Here the target is an energy above the undeformed crystal of 4.4 meV/atom for Si (diamond), within 0.4 meV/atom, and the quantity we vary is the shear strain ε_xy. Calculations are done with r2SCAN in the unnamed code. Keep in mind that calculations are available only at +0.29, +0.57, +0.86, +1.14, +1.43, +1.71 and +2 %, so the answer has to be one of these settings.

The first run, at +0.29 %, gives 0.2 meV/atom.

So far the result is too low. Recall that the energy rises as the crystal is deformed further. Following that, we try +0.57 % next and obtain 0.7 meV/atom.

The last step went the right way but not far enough, so we go further, to +1.14 %. This gives 2.7 meV/atom.

Since the last step helped but did not reach the target, we push on to +1.71 % and get 6.0 meV/atom.

With the target bracketed by +1.14 % and +1.71 %, we choose +1.43 % between them and get 4.2 meV/atom.

That is close enough to the target of 4.4 meV/atom, and the search ends after five runs.